The aim of this part was to find the strain along [11-20] under uniaxial stress at which the maximum zone-centre phonon frequency without LO shift of Al2InN3 (P3m1) reached 757.2 cm⁻¹, within 0.4 cm⁻¹. To answer this, calculations were run with PBE in the unnamed code. We were able to run the calculations at 0, +1, +2 and +3 % and at no other settings.

A first run was made at 0 %. It gave 762.7 cm⁻¹. Since the first run had been at the end of the available settings and its value was too high, the remaining candidates all lay on one side. Running +1 % next gave 759.9 cm⁻¹. A linear estimate from the last two runs put the target at about +2.0 %. The closest setting available was +2 %, and the run there gave 757.2 cm⁻¹. This result was close enough to the target of 757.2 cm⁻¹, and the search was stopped after three runs.

Every calculation mentioned so far is shown in the table below, listed in the order in which it was run.

| strain (%) | max. phonon at Γ, no LO shift (cm⁻¹) |
|---|---|
| 0 | 762.7 |
| 1 | 759.9 |
| 2 | 757.2 |